Search among films that contain silicon for a target ionisation energy

Among 11 films that contain silicon, we looked for an ionisation energy of 3.3 eV to within 0.1 eV, calculating one candidate at a time with r2SCAN in the unnamed code. Earlier calculations had given the mean nearest-neighbour distance for every candidate, as shown in the following table.

```
candidate           crystal structure    film  mean nearest-neighbour distance (Å)
Si9Pb(11-20)                      R3m   5.9 Å                                 2.33
Sr2HfSiO6(110)                  Fm-3m  10.9 Å                                 1.97
SnSiO4(010)                      Cmmm  16.3 Å                                 1.84
SnGeSiC(11-20)                    R3m   3.8 Å                                 2.00
Mg2Si(311)               antifluorite  17.2 Å                                 2.64
WMoSi2C4(11-20)                  P3m1   4.6 Å                                 1.87
Si3Ge3Sn2C2(11-20)                R3m   3.7 Å                                 2.09
Mg4SiGe(101)                   P4/mmm  14.5 Å                                 2.72
HfSiO4(010)                      Cmmm   9.8 Å                                 1.85
Mg2ZnSi3N6(010)                    Cm   4.6 Å                                 1.75
CdSiN2(010)                    Pna2_1  16.7 Å                                 1.85
```

Earlier results for films that contain silicon showed that those with a larger mean nearest-neighbour distance mostly have a lower ionisation energy. This guided the choice of candidates.

1. For HfSiO4(010), the first candidate, the result was 7.0 eV.
2. The value was above the target. We moved to a larger mean nearest-neighbour distance and took Mg4SiGe(101) (2.72 Å), which gave 3.3 eV.

It was within the tolerance, so this crystal was the one sought and the search stopped.